# Biaxial strain in the (100) plane required for a target mean nearest-neighbour distance in Al2In4SbAs5 (Cm)

The aim is to find the biaxial strain in the (100) plane at which the mean nearest-neighbour distance of Al2In4SbAs5 (Cm) reaches 2.543 Å, within 0.002 Å. This is determined from PBEsol calculations in GPAW. No runs can be made at settings other than -2, -1, 0, +1 and +2 %.

The initial run is at 0 %. It gives 2.533 Å. The value so far is too low. Since stretching a crystal usually moves its atoms apart, the next setting is +2 %, which gives 2.551 Å.

A straight line through the last two runs reaches the target at about +1.1 %. The nearest available setting is +1 %, which gives 2.542 Å. The result lies close enough to the target of 2.543 Å, so no further run is needed.